# InAs (wurtzite): adjusting biaxial strain in the (0001) plane to obtain a required mean nearest-neighbour distance

The mean nearest-neighbour distance of InAs (wurtzite) is to be brought to 2.6481 Å, within 0.0020 Å, by adjusting the biaxial strain in the (0001) plane. All runs use PET-OMat-S+D3(BJ) in UPET 0.3.1. The admissible settings are limited to -3, -2, -1 and 0 %.

A first calculation is made at -1 %, with the result 2.6320 Å. At this stage the result is too low. It is known that stretching a crystal usually moves its atoms apart. The search therefore moves to 0 %, where the value is 2.6469 Å. The target is thereby reached within the tolerance, which ends the search after a total of two runs.